**Searching among crystals of three elements for a given minimum direct gap**

The question is which of 11 crystals of three elements reaches a minimum direct gap of 1.58 eV, within 0.10 eV. We answer it by calculating one candidate after the other with HSE06@PBE in GPAW 26.7.0. Before these calculations, the structures were relaxed with a different method, r2SCAN.

Before any calculation, we already know the mean atomic mass of each candidate, as listed below.

| candidate | structure | mean atomic mass (u) |
|---|---|---|
| Zn5Te2Se3 | Imm2 | 81.90 |
| Ga5As4P | Imm2 | 67.93 |
| AlInO3 | R3m | 37.96 |
| Al4GeO8 | C2/m | 23.73 |
| Si2PbC3 | P6_3mc | 49.90 |
| Mg2TeSe | R3m | 63.80 |
| Ag3PS3 | R3c | 64.39 |
| AlBN2 | P-4m2 | 16.45 |
| BaTeS2 | P-42_1m | 82.26 |
| YIn4N5 | I4/m | 61.82 |
| Pb8Se5S3 | Pmmm | 134.29 |

A useful guide comes from earlier results for crystals of three elements. Those with a higher mean atomic mass mostly have a smaller minimum direct gap, so we pick candidates with this in mind.

1. First we calculate YIn4N5 and find 1.71 eV.
2. This is too high, so we turn to a crystal with a higher mean atomic mass: Ag3PS3, whose mean atomic mass is 64.39 u. It gives 2.59 eV.
3. The value for Ag3PS3 lies further from the target, which the rule of thumb did not predict. So the mean atomic mass is not all that matters, and we go on. Since we are above the target, we choose a crystal with a higher mean atomic mass. Zn5Te2Se3, at 81.90 u, gives 1.64 eV.

That is close enough to the target of 1.58 eV, so this crystal is our answer.